Share of Ba replaced by Sr as a means to set the volume per atom of Ba2ZrSnO6 (P4/mmm)

At which share of Ba replaced by Sr does the volume per atom of Ba2ZrSnO6 (P4/mmm) come to 13.75 Å³, within 0.03 Å³? This is answered with PBEsol in the unnamed code. Values can be obtained at 0, 25, 50, 75 and 100 %, but not in between.

At 25 %, the first run gives 14.17 Å³. The value is too high. The direction is not yet known. A second run at 75 % gives 13.89 Å³. The value moved toward the target but did not reach it. So the next run is at 100 %, further along. It gives 13.74 Å³. That is within the tolerance, so no further run is needed.